Looking for the pressure that puts the density of W2MoO9 (Cmmm) at 5.83 g/cm³ to within 0.02 g/cm³, using PET-OMAD-S calculations in UPET 0.3.1. The available settings are limited to 0, 2.5, 5, 7.5 and 10 GPa, and the answer must be sought among these.

At 5 GPa the first run comes out at 5.76 g/cm³. 7.5 GPa is the next setting to try, since the current value is too low and pressure raises the density. It comes out at 5.84 g/cm³. That is within the tolerance, so the search stops here after two runs. By interpolation between runs, 5.83 g/cm³ exactly would sit at about 7.19 GPa.